The goal is a band gap of 2.45 eV for K2Te (antifluorite), with a tolerance of 0.02 eV, and the setting we vary is the pressure. Each run is a PBE calculation in Elk 10.4.9. Just so it's clear, the relaxation of the structures was done earlier, with r2SCAN. We can only run the calculation at a fixed set of settings, namely 0, 1, 2 and 4 GPa.

The first run, at 0 GPa, gives 2.18 eV.

So the opening run was at the edge of the range, and it gave too low a value. There is no room to go further out, which means every remaining candidate is on one side. We take 2 GPa next and get 2.44 eV. So the result falls within the tolerance, and the search is finished after two runs.